FePtAs (P-62m): which share of As replaced by Sb gives a volume per atom of 17.12 Å³, to within 0.10 Å³? Calculations with PBE in VASP should answer this. Calculations are limited to the settings 0, 33.3, 66.7 and 100 %.

The first calculation, at 66.7 %, comes out at 16.42 Å³. Result below target, direction not yet known. A further run at 0 % gives 14.95 Å³. The last two runs, joined by a straight line, meet the target at roughly 98 %. Using 100 %, the nearest available, gives 17.07 Å³. Inside the tolerance, so search finished. Total: three runs.